We search 13 crystals that contain platinum for a mean nearest-neighbour distance of 2.11 Å, within 0.03 Å, calculating one candidate at a time with PBEsol in Quantum ESPRESSO. The following list gives the known mean atomic mass for all candidates.

| candidate | mean atomic mass (u) |
|---|---|
| Al4NiCu2Pt (Pmmm) | 61.1 |
| InAgPt3O8 (R3m) | 72.0 |
| HfPt6Si6 (P6/mmm) | 116.7 |
| PtIr (CsCl type) | 193.7 |
| V6FePt (Pm-3) | 69.6 |
| Au3Pt (C2/m) | 196.5 |
| PdPtTe4 (P2_1/c) | 135.3 |
| AlCoPt2 (R3m) | 119.0 |
| Pt2NCl (P-4m2) | 109.9 |
| Pt2SiGe (P4mm) | 122.7 |
| ScPt (CsCl type) | 120.0 |
| ScTaPt2 (Amm2) | 154.0 |
| MnPtTe2 (Imm2) | 126.3 |

Within crystals that contain platinum, those with a higher mean atomic mass have in earlier results mostly shown a larger mean nearest-neighbour distance, so the mean atomic mass serves as a guide when choosing among the candidates. The search starts with InAgPt3O8, for which the result is 2.05 Å. The result is too low, so we pick Pt2NCl, which has a higher mean atomic mass of 109.9 u. Its calculation gives 2.12 Å. We have therefore found the crystal in question and can stop here.